At which pressure does the lattice parameter c of CsLaMoO5 (P4/nmm) reach 8.31 Å, within 0.05 Å? Calculations with PBE in SIESTA 5.4.2 answer this question. Calculations can only be run at 0, 3, 6 and 9 GPa.

With the first setting, 0 GPa, the value is 8.81 Å. Because pressure usually shortens the lattice parameters, a value that is too high calls for a move toward 6 GPa. The run there gives 7.99 Å. The last two runs, joined by a straight line, point to about 3.7 GPa. Taking the nearest setting, 3 GPa, gives 8.31 Å. Since the result falls within the tolerance of the target, the search ends.